Screening crystals of two elements for a set maximum zone-centre phonon frequency without LO shift

Candidate by candidate, LDA calculations in CP2K test 12 crystals of two elements for a maximum zone-centre phonon frequency without LO shift within 10.0 cm⁻¹ of 240.0 cm⁻¹.

Earlier work has calculated the mean nearest-neighbour distance for all candidates. The table lists them.

\begin{tabular}{lr}
\hline
candidate & mean nearest-neighbour distance (Å) \\
\hline
SiGe (Ama2) & 2.354 \\
Si5Sn3 (P-4m2) & 2.486 \\
GeO2 (rutile) & 1.861 \\
CuSe (P4/nmm) & 2.401 \\
Ni2Sn (P6\_3/mmc) & 2.470 \\
LaN2 (fluorite) & 2.489 \\
PbTe (rock salt) & 3.176 \\
Ni3Sn4 (C2/m) & 2.542 \\
Al2Co (CdI2 type) & 2.401 \\
Ca3Al (Fm-3m) & 3.372 \\
SiGe3 (P-3m1) & 2.387 \\
SiGe9 (R3m) & 2.404 \\
\hline
\end{tabular}

Among crystals of two elements, a larger mean nearest-neighbour distance mostly goes with a lower maximum zone-centre phonon frequency without LO shift, according to earlier results. The search uses this to pick its next candidate.

For SiGe, the first candidate, the calculation returns 481.5 cm⁻¹.

Too high. We turn to Ni3Sn4, whose mean nearest-neighbour distance is larger at 2.542 Å, and obtain 248.5 cm⁻¹.

This crystal fits the target, and the search finishes after two runs.